## Search over thickness of a hydrogen-capped film with (10-11) faces for the band gap of C (P6_3/mmc)

For C (P6_3/mmc), the thickness of a hydrogen-capped film with (10-11) faces giving a band gap of 7.65 eV, within 0.05 eV, was sought. The runs used non-SCC DFTB+LJ in DFTB+ 25.1. Runs were available for 4.8, 8.7, 12.5 and 16.4 Å, and only for these.

Starting at 8.7 Å, the calculation returned 8.04 eV.

Too high so far. The direction could not be told from one run, so a run at 12.5 Å was added, which gave 7.76 eV.

The direction was right but the target was not yet reached, so a run at 16.4 Å followed, giving 7.63 eV.

The result lay within the tolerance of the target, so no further runs were made.